It is to be determined which of 9 crystals of space group P6_222 reaches an electronic permittivity of 1.5, with a tolerance of 0.1. The calculations are run one candidate at a time in VASP, with PBEsol.

For reference, band gap is listed below for all candidates, taken from calculations made earlier.

```
candidate  band gap (eV)
ZnS                1.550
SnO2               1.940
ZnF2               4.144
MgF2               6.513
TiO2               3.389
BeF2               8.123
CdF2               3.706
CO2                6.171
SiO2               5.525
```

Previous calculations on crystals of space group P6_222 mostly show a lower electronic permittivity for those with a larger band gap. The search was guided accordingly. For SiO2, the first candidate, an electronic permittivity of 2.4 is calculated. With the result above the target, MgF2 is calculated next, as its band gap of 6.513 eV is larger. This yields 1.5. With this, the sought crystal is found, and no further candidates were calculated.